Tuning the density of V3Se4 (C2/m) by biaxial strain in the (001) plane

The question is which biaxial strain in the (001) plane gives V3Se4 (C2/m) a density of 6.382 g/cm³, allowing 0.010 g/cm³. It is settled by PBEsol calculations in GPAW. Of all possible settings, only -1, 0, +1 and +2 % are covered by calculations.

The first run, at 0 %, gives 6.484 g/cm³. Given that stretching a crystal usually lowers its density, and that the present result is too high, the search continues with +1 %. The value there is 6.388 g/cm³. That result meets the target of 6.382 g/cm³ within the tolerance, so no further runs are needed.